The question here is at which pressure the volume per atom of La2TeS2 (I4/mmm) reaches 25.891 Å³, within 0.200 Å³. Calculations with PBEsol in Quantum ESPRESSO answer it. Keep in mind that we can only run the calculations at 0, 2, 4 and 6 GPa, so the answer has to be one of those settings.

At 0 GPa, the starting point, the result is 29.043 Å³.
The current result is too high, and pressure lowers the volume per atom. Putting those two together, the next setting to try was 2 GPa. It gave 27.759 Å³.
From the last two runs, a linear estimate gives about 4.9 GPa. Taking the nearest available setting, 4 GPa, the result is 26.715 Å³.
The last two points, joined by a straight line, hit the target at about 5.6 GPa. The nearest setting to that is 6 GPa, which comes out at 25.838 Å³.
This is close enough to the target of 25.891 Å³, and the search ends after four runs.